Target maximum zone-centre phonon frequency without LO shift: candidates from crystals that contain strontium

The question is which of 11 crystals that contain strontium has a maximum zone-centre phonon frequency without LO shift of 579.5 cm⁻¹, to within 20.0 cm⁻¹. The maximum zone-centre phonon frequency without LO shift is calculated for one candidate at a time with MACE-MPA-0 in MACE. The bulk modulus of each candidate is known from earlier calculations:

| candidate | bulk modulus (GPa) |
|---|---|
| SrSiO3 (cubic perovskite) | 201 |
| SrInSn (P6_3/mmc) | 35 |
| Sr2RuPbO6 (P4/mmm) | 121 |
| Sr2HfSiO6 (Fm-3m) | 187 |
| SrGa2Pd2 (I4/mmm) | 58 |
| SrInSn (Pnma) | 33 |
| Ba2SrSn3O9 (Cmmm) | 134 |
| SrCa2BiP (P4/mmm) | 30 |
| BaSrNb2O6 (Fm-3m) | 163 |
| SrCaZr2O6 (Cmmm) | 149 |
| SrCaNb2O6 (Pmm2) | 159 |

As a guide: in earlier results for crystals that contain strontium, a higher bulk modulus usually came with a higher maximum zone-centre phonon frequency without LO shift.

Starting with SrGa2Pd2: 171.7 cm⁻¹. Below target, hence a candidate with a higher bulk modulus: SrCaNb2O6, with 159 GPa, giving 584.4 cm⁻¹. That matches the target of 579.5 cm⁻¹. Search closed after two runs.